### Tuning the density of states near the Fermi level of HfGaNi (P-62m) by strain along [0001] under uniaxial stress

The aim was to find the strain along [0001] under uniaxial stress at which HfGaNi (P-62m) attained a density of states near the Fermi level of 0.35 states/eV per atom within 0.01 states/eV per atom. Calculations were performed with SCAN in VASP 6.6.1. The crystal structures had been relaxed with r2SCAN before these calculations. Only the settings 0, +1, +2 and +3 % were available for the calculations.

We started at 0 % and obtained 0.27 states/eV per atom.

Since the opening run at an outermost setting fell short of the target, the search continued on the one remaining side, with +2 %, which yielded 0.35 states/eV per atom. This value fell within the tolerance, so the search was concluded after two runs.